**The lattice parameter a of crystals with the cubic perovskite structure: a search for a set value**

We search among 10 crystals with the cubic perovskite structure for one with a lattice parameter a of 4.00 Å. A difference of 0.04 Å is allowed. Each candidate is calculated in turn with TM in VASP.

The table gives the known mean atomic mass of each candidate.

```
candidate  mean atomic mass (u)
YCuO3                      40.1
SmAuO3                     79.1
SmCuO3                     52.4
LuCuO3                     57.3
TiGeO3                     33.7
GeSiO3                     29.7
BaTiS3                     56.3
LaCuO3                     50.1
BaTiSe3                    84.4
BaTiO3                     46.6
```

The mean atomic mass helps us here. In earlier results for crystals with the cubic perovskite structure, crystals with a higher mean atomic mass mostly also had a larger lattice parameter a. The first candidate is BaTiSe3. Its lattice parameter a comes out as 5.02 Å. This is too high. So we pick a crystal with a lower mean atomic mass: BaTiO3, with 46.6 u. It gives 4.00 Å. It is within the tolerance, so the search ends with this crystal.